Which of 14 crystals of space group Cm has a maximum zone-centre phonon frequency without LO shift of 180.5 cm⁻¹, within 20.0 cm⁻¹? The search answers this by calculating one candidate at a time with MACE-MPA-0+D3(BJ) in MACE 0.3.16.

The following table gives the mean atomic mass of each candidate, known beforehand.

```
candidate     mean atomic mass (u)
Ga6Se5S                      70.44
Al4Ga4PN7                    32.24
Ca4TeSe3                     65.60
AlIn5P2N4                    59.92
In6SbAsP4                    84.12
Bi3Sb3Te5Se4                129.74
Al6Se5S                      49.07
In6SbAs2P3                   87.79
Ga5InTe5Se                   98.37
LiAsSe2                      59.95
In6Se5S                      92.99
Ga5AsP4                      54.74
Bi2Sb4Te9                   136.89
LuGa3O6                      48.01
```

For crystals of space group Cm, earlier results link mean atomic mass and maximum zone-centre phonon frequency without LO shift. A higher value of one mostly comes with a lower value of the other. The choice of candidates follows this. The first run is for Ga5AsP4. It gives 370.2 cm⁻¹. The value is above the target. The next candidate should have a higher mean atomic mass. In6SbAs2P3 has 87.79 u, and it gives 323.2 cm⁻¹. The result is too high. So the search turns to a higher mean atomic mass. The choice is Ga5InTe5Se, at 98.37 u. Its result is 248.5 cm⁻¹. This is above the target. The next crystal is Bi3Sb3Te5Se4, whose mean atomic mass of 129.74 u is higher. It gives 180.4 cm⁻¹. This value is close enough to the target. No further crystal is checked.